For HfPbSO2 (P4/mmm), we want the pressure that gives a change in volume per atom of -4.13 % within 0.30 %. Calculations with LDA in VASP settle this. Keep in mind that runs can be done only at 3, 6, 9 and 12 GPa.

Our first run is at 3 GPa. It yields -2.12 %. Since the first run already used a setting at the edge of the range and gave too high a value, only one direction is left. The run with 9 GPa gives -5.71 %. A straight line through the last two runs reaches the target at about 6.4 GPa. The nearest available setting is 6 GPa, which gives -4.01 %. This meets the target of -4.13 % within the tolerance, so no further runs are needed. In total the search took three runs.